This search looks among 10 crystals that contain niobium for one with a formation energy of −1.165 eV/atom, within 0.090 eV/atom. Candidates are calculated one by one with PBEsol in VASP 6.6.1.

The candidates and their known mean atomic masses are listed below.

```
candidate             mean atomic mass (u)
ZrNb4C2N3 (R3m)                         53
NbPt2Te6 (C2/m)                        139
ZrTa2NbSi2 (Fmm2)                      100
KLiNb2Se6 (R32)                         71
NbAl2SbO8 (Cm)                          33
Ti4NbN5 (C2/m)                          35
Nb2TeC (Imm2)                           81
Ta2Nb2Sb3As4P (Cm)                     104
SrCaLi4Nb4O14 (Amm2)                    31
Li2Nb2PbO7 (I4/mmm)                     43
```

Among crystals that contain niobium, a higher mean atomic mass mostly goes with a higher formation energy. This follows from earlier results and guides the search.

The first candidate is Nb2TeC. Its formation energy comes out at −0.065 eV/atom.

Too high. A crystal with a lower mean atomic mass is next. Li2Nb2PbO7 has 43 u and gives −2.421 eV/atom.

By a linear estimate, the target needs a mean atomic mass of about 63 u. Among the remaining crystals, KLiNb2Se6 is closest at 71 u. Its result is −0.727 eV/atom.

The last two results, on a straight line, put the target near 64 u in mean atomic mass. The nearest remaining candidate, ZrNb4C2N3 (53 u), gives −1.110 eV/atom.

The value fits the target within the tolerance. The search ends after four runs.